Among 13 films that contain beryllium, one with an electron affinity of 3.524 eV, within 0.080 eV, was sought. Candidates were calculated one after another with HSE06@PBE, using GPAW. All crystals were taken in structures that had already been relaxed with r2SCAN. Values of band gap from earlier calculations were available for all candidates and are given below.

| candidate | crystal structure | film | band gap (eV) |
|---|---|---|---|
| BeCd4Te3Se2(010) | Cm | 4.3 Å | 2.9 |
| BeS(110) | zinc blende | 20.7 Å | 3.8 |
| ZnBeCdSe3(11-20) | P3m1 | 4.0 Å | 3.4 |
| CaBe2As2(11-20) | P-3m1 | 7.7 Å | 2.1 |
| MgBe2As2(11-20) | P-3m1 | 11.3 Å | 1.4 |
| MgBeHgS3(11-20) | P3m1 | 3.9 Å | 3.5 |
| BeSiAs2(110) | I-42d | 11.3 Å | 1.1 |
| BeO(001) | P4_2/mnm | 8.1 Å | 7.1 |
| BeF2(0001) | P3_121 | 7.0 Å | 9.5 |
| Zn2BeS3(11-20) | P3m1 | 3.7 Å | 4.6 |
| Na2Be2O3(001) | P2_1/c | 7.4 Å | 4.5 |
| Zn2BeTeS2(010) | Imm2 | 7.8 Å | 2.4 |
| BeCdSn2P4(100) | I-4 | 5.7 Å | 1.5 |

In earlier results for films that contain beryllium, those with a larger band gap tended to have a smaller electron affinity. Candidates were chosen with this in mind.

The search began with BeCd4Te3Se2(010), which gave 3.249 eV. Too low. The search moved to a smaller band gap and chose CaBe2As2(11-20), at 2.1 eV, which gave 2.312 eV. Against expectation, CaBe2As2(11-20) moved the result away from the target, showing that the band gap did not settle the matter. To raise the value, BeSiAs2(110) was calculated next, its band gap being 1.1 eV and thus smaller. The result was 4.454 eV. A straight line through the last two results put the target at a band gap of about 1.5 eV. Of the remaining candidates, BeCdSn2P4(100) came nearest, at 1.5 eV, and it gave 3.440 eV. Since the value fell short of the target, the next candidate was MgBe2As2(11-20), with a smaller band gap of 1.4 eV. Its result was 3.486 eV. With this result the crystal sought was found, and no further candidates were calculated.